This search goes through 13 crystals of three elements one at a time, calculating the density with PBE in VASP 6.6.1, until one reaches 5.67 g/cm³ within 0.20 g/cm³. Each candidate's mean atomic mass, already known, is given below.

```
candidate,mean atomic mass (u)
Li4Zr3O (P3m1),39.68
LuAl3N4 (P-43m),38.99
ZrTa2C2 (C2/m),95.43
GaInSe (R3m),87.84
La3YO2 (R-3m),89.61
Sn2TeO2 (P-3m1),79.40
Rb2ZrH4 (R-3m),38.03
Mg2SeS4 (R-3m),36.55
ZrPb2O5 (P6/mmm),73.20
LiHf4Br2 (Immm),125.82
Li3V3Sb2 (R-3m),52.15
LiSi2C2 (Cm),17.43
Zr2TaGe2 (P4/mmm),101.73
```

For crystals of three elements, earlier results show that a higher mean atomic mass mostly goes with a higher density. The choice of candidate follows this.

For Zr2TaGe2, the first candidate, the density is 6.22 g/cm³.

The value is too high, so the next candidate, ZrTa2C2, has a lower mean atomic mass (95.43 u). It yields 11.68 g/cm³.

ZrTa2C2 does not follow the rule of thumb: its result lies further from the target, so the mean atomic mass alone is not enough. We continued. With the result too high, the next choice is LiSi2C2, which has a lower mean atomic mass (17.43 u). The calculation gives 1.92 g/cm³.

Linearly, the target should lie at a mean atomic mass of about 47.40 u. The nearest remaining crystal is Li3V3Sb2 (52.15 u), which gives 5.55 g/cm³.

So this is the one, and the search is complete after four runs.